Determination of the share of Te replaced by S at which ZnHg2Te3 (Imm2) attains a given density

For ZnHg2Te3 (Imm2), the density depends on the share of Te replaced by S. The aim is to find the setting that gives 6.852 g/cm³ within a tolerance of 0.030 g/cm³, and r2SCAN calculations in the unnamed plane-wave code are used for this. It is assumed that runs are possible at 0, 33.3, 66.7 and 100 % and at no other settings.

A first run is made at 0 %, and a value of 7.127 g/cm³ is obtained. At the first setting, which lies at one end of those available, the value is too high. It follows that the next candidate is 33.3 %. This run gives 7.030 g/cm³. A straight line through the last two runs reaches the target at about 94 %. The nearest available setting is 100 %, which gives 6.590 g/cm³. If the last two points are joined by a straight line, the target is met at roughly 60 %. At 66.7 %, the nearest setting that can be used, the result is 6.850 g/cm³. This value is accepted, as it lies within the tolerance of the target.